**Searching crystals that contain gallium for a wanted band gap**

Among 16 crystals that contain gallium, we look for a band gap of 3.69 eV. Anything within 0.10 eV will do. The band gap comes from r2SCAN calculations in the unnamed code, done for one candidate after another. The structures used here were not relaxed with the same method. They had been relaxed with PBEsol first.

The table below lists the mean atomic mass of each candidate. These values are already known.

```
candidate     structure  mean atomic mass (u)
Y2AlGaNi8          Cmmm                 62.01
AlGa4N5             R3m                 37.59
YAl6GaIn4N12         P1                 39.50
Mn2GaCo4Si         R-3m                 55.43
ScAl3Ga2N6           Cm                 29.12
AlGaIn2O6            Cm                 42.23
AlGa4Sb5            R3m                 91.47
LuGaO3             C2/m                 58.54
AlGaCO              R3m                 31.18
ZnGa2S4           I-42m                 47.58
YGa2             P6/mmm                 76.12
AlGaNi4Re2         C2/m                 87.99
Al3Ga2Sb5            C2                 82.92
AlGa2In3As6        P3m1                 80.03
GaAlAs2          Pmc2_1                 61.64
GaAlAs2             R3m                 61.64
```

We can use a trend seen in crystals that contain gallium. Those with a higher mean atomic mass mostly have a smaller band gap. We start with Al3Ga2Sb5. The result is 1.23 eV. Since the value is too low, a crystal with a lower mean atomic mass is chosen next. This is AlGaIn2O6, with 42.23 u, and it gives 2.08 eV. With the result below the target, the search moved to ScAl3Ga2N6, whose mean atomic mass is lower at 29.12 u, and obtained 3.62 eV. This crystal is the one we were looking for.